**Locating a crystal of specified formation energy among crystals that contain aluminium**

The 11 crystals that contain aluminium considered here are calculated one at a time with PBE in VASP 6.6.1, until one gives a formation energy of -1.893 eV/atom within 0.080 eV/atom. Earlier calculations give the mean nearest-neighbour distance of every candidate, as set out in the following table.

| candidate | mean nearest-neighbour distance (Å) |
|---|---|
| AlGaIn2Sb4 (Fmm2) | 2.740 |
| Ca4AlBi (P4mm) | 3.223 |
| Al5Co2Ir3 (C2/m) | 2.524 |
| AlBiO3 (C2/m) | 1.980 |
| Al3SbAsP (Imm2) | 2.489 |
| ZnAl3GaCdO8 (P-1) | 1.892 |
| Al3Ga2SbAs2P2 (Cm) | 2.442 |
| LiAlSe2 (R3m) | 2.380 |
| Al2GaP3 (Cmcm) | 2.351 |
| InAlN2 (Pmn2_1) | 1.962 |
| YSc2Al3O9 (Cmmm) | 1.932 |

Among crystals that contain aluminium, a larger mean nearest-neighbour distance has mostly gone with a higher formation energy in earlier results, and the choice is guided by this. Starting with AlGaIn2Sb4, one obtains -0.132 eV/atom. The value lies above the target, so AlBiO3, whose mean nearest-neighbour distance of 1.980 Å is smaller, is calculated next, giving -1.923 eV/atom. As the value meets the target of -1.893 eV/atom within the tolerance, the search ends with this crystal.